Selecting from films with (001) faces that contain nitrogen by their minimum direct gaps

This section searches 8 films with (001) faces that contain nitrogen for one with a minimum direct gap of 0.5 eV, to within 0.1 eV. Candidates are calculated one at a time with PBE in Quantum ESPRESSO.

For each candidate, the mean nearest-neighbour distance is already known from earlier calculations. These values are listed below.

```
candidate	crystal structure	film	mean nearest-neighbour distance (Å)
YN(001)	rock salt	9.8 Å	2.3510
TaNO(001)	C2/m	19.3 Å	1.9505
Sc2InN3(001)	–	14 Å, In at the surface	2.2485
MgTiN2(001)	Pnma	7.1 Å	1.9502
Nb3N5(001)	Cmcm	15.5 Å	1.9688
LuN(001)	rock salt	4.7 Å	2.2079
Sc2AlN3(001)	I4/mmm	13.1 Å	2.0739
Sc4InN5(001)	I4/m	9.1 Å	2.2060
```

Earlier results suggest a useful rule for films with (001) faces that contain nitrogen: where the mean nearest-neighbour distance is larger, the minimum direct gap is mostly smaller. The search followed this rule in choosing candidates. The first candidate is TaNO(001), and its minimum direct gap comes out as 1.9 eV. The value exceeds the target, and the search therefore moves to a larger mean nearest-neighbour distance. For LuN(001), with a mean nearest-neighbour distance of 2.2079 Å, the result is 0.8 eV. A straight line through the last two results puts the target at a mean nearest-neighbour distance of about 2.2781 Å. Of the remaining candidates, Sc2InN3(001) comes nearest, with 2.2485 Å, and it gives 0.3 eV. At this point the search comes to an end without a match. Taken together, the results so far and the rule that guided the search place the wanted crystal at a mean nearest-neighbour distance between 2.2079 Å and 2.2485 Å, yet none of the candidates not yet tried falls in that interval. The closest result was that of Sc2InN3(001), at 0.3 eV.